## Searching among crystals of space group I-4 that contain selenium for a given effective electron mass

Among 11 crystals of space group I-4 that contain selenium, one is sought whose effective electron mass equals 0.25 mₑ to within 0.02 mₑ. Candidates are calculated one by one with HSE06 in the unnamed plane-wave code.

Values of the band gap from earlier calculations are given below for all candidates.

| candidate | band gap (eV) |
|---|---|
| ZrZnCu2Se4 | 1.858 |
| TlCu2BSe4 | 1.021 |
| GaCu2BSe4 | 2.120 |
| InCu2BSe4 | 1.770 |
| CuAgHgSnSe4 | 0.347 |
| HfZnCu2Se4 | 2.105 |
| AlCu2BSe4 | 2.648 |
| GaAg2BSe4 | 1.921 |
| ZnCu2GeSe4 | 1.151 |
| CaMgGaAgSe4 | 2.409 |
| LiGa2AgSe4 | 2.302 |

The choice is guided by earlier results for crystals of space group I-4 that contain selenium. In these, a larger band gap mostly accompanies a larger effective electron mass.

The calculation for CuAgHgSnSe4, the first candidate, yields 0.04 mₑ. A value below the target calls for a larger band gap. The choice is ZnCu2GeSe4, whose band gap is 1.151 eV, and its result is 0.12 mₑ. The last two results, taken on a straight line, point to a band gap near 2.458 eV. The next candidate is therefore CaMgGaAgSe4, at 2.409 eV, which gives 0.20 mₑ. The result falls short of the target. The next candidate should have a larger band gap, and AlCu2BSe4, at 2.648 eV, is chosen. It yields 0.24 mₑ. This crystal is the one sought, and the search ends.